This search looks for the thickness of a hydrogen-capped film with (110) faces at which the minimum direct gap of SiGe (zinc blende) comes to 2.05 eV, within 0.05 eV, using WC in Quantum ESPRESSO 7.5. All calculations use structures relaxed beforehand with PBE. For this question, the workflow performs runs at 4, 6, 7.9 and 9.9 Å and at no intermediate setting.

The first run, at 9.9 Å, gives 1.02 eV.

The opening run at the extreme setting falls short of the target. This leaves settings on one side only, and 6 Å comes next, with a result of 1.46 eV.

The result moves toward the target but falls short, so we continue to 4 Å and obtain 2.08 eV.

That is within the tolerance, which ends the search after three runs.